This search looks for the uniaxial strain along x that brings the pressure of PtS (P4_2/mmc) to −3.4 GPa, to within 0.1 GPa, using PBEsol in the unnamed plane-wave code. Because runs can only be performed at +0.6, +1.2, +1.8, +2.4 and +3 %, the question comes down to choosing among these settings.

At +0.6 %, the opening run comes out at −0.8 GPa. So far the result is too high. Physics offers a guide here: stretching a crystal lowers the pressure in it. Following that hint, the next run uses +1.8 % and yields −2.4 GPa.

A straight line through the last two runs reaches the target at about +2.55 %. The nearest available setting is +2.4 %, which gives −3.1 GPa. Heading the right way but not yet far enough, the search pushes on to +3 %, where the result is −3.8 GPa. No available setting delivers the target of −3.4 GPa within the tolerance. It lies between the results of the neighbouring settings +2.4 % and +3 %, of which +2.4 % is closer at −3.1 GPa. Drawing a straight line between those two results suggests the target would be met at around +2.66 %.